# Tuning the formation energy of SiGe4Pb3 (P-43m) by share of Pb replaced by Ta

At which share of Pb replaced by Ta does SiGe4Pb3 (P-43m) have a formation energy of 0.223 eV/atom, within 0.030 eV/atom? To be answered by PET-OMat-S calculations in UPET. Runs are available only at 0, 33.3, 66.7 and 100 %.

Run 1, at 33.3 %: 0.441 eV/atom. High by more than the tolerance. Second point at 66.7 %: 0.643 eV/atom. The last step went the wrong way, so the next run is at 0 %. It gives 0.244 eV/atom. That meets the tolerance. No further runs needed.